**Identification of a crystal of prescribed electron affinity among films that contain sulfur**

The task is to find, among 13 films that contain sulfur, one whose electron affinity equals 4.000 eV within 0.060 eV. Each candidate is calculated in turn with CP2K 2026.2 at the LDA level. Structural relaxation was carried out in advance with PBE.

In the following table, the band gap known from earlier calculations is shown for each candidate.

| candidate | crystal structure | film | band gap (eV) |
|---|---|---|---|
| MgPbSeS(11-20) | R3m | 8.1 Å | 1.726 |
| AlGaS3(001) | C2/m | 13.8 Å | 1.238 |
| Ge5Te3SeS(010) | Cm | 4.1 Å | 0.919 |
| Zn5Te2Se2S(11-20) | R3m | 6.2 Å | 1.774 |
| Na2Bi2TeS3(010) | Cm | 6.3 Å | 0.360 |
| InAgS2(11-20) | R-3m | 3.8 Å | 2.608 |
| ZnCd3Se2S2(010) | Cm | 10.4 Å | 1.299 |
| CuAsS(010) | Pnma | 5.7 Å | 0.875 |
| In2Te2S(010) | Cm | 4.3 Å | 1.467 |
| Mg6Te2SeS3(10-10) | P31m | 12.8 Å | 2.277 |
| GaCuSeS(010) | Cc | 7.8 Å | 1.095 |
| TiSnS4(110) | Imma | 10.2 Å | 0.726 |
| Pb2SeS(110) | P4mm | 12.3 Å | 1.071 |

In earlier results for films that contain sulfur, the band gap and the electron affinity mostly change in opposite directions: a larger band gap is accompanied by a smaller electron affinity. The choice of candidates follows this trend.

A first calculation is made for ZnCd3Se2S2(010), giving 4.593 eV. Too high a value calls for a larger band gap, and Zn5Te2Se2S(11-20), with 1.774 eV, is calculated next, yielding 3.889 eV. By a straight line through the last two points, the target lies near a band gap of 1.699 eV. MgPbSeS(11-20), with 1.726 eV, comes closest and gives 3.640 eV. The result for MgPbSeS(11-20) moved away from the target, contrary to the rule of thumb, so the band gap is evidently not the only factor. The search is continued. Since the result is too low, a smaller band gap is required. The candidate In2Te2S(010) (1.467 eV) gives 4.022 eV. This is the crystal that was sought, and the search ends after four runs.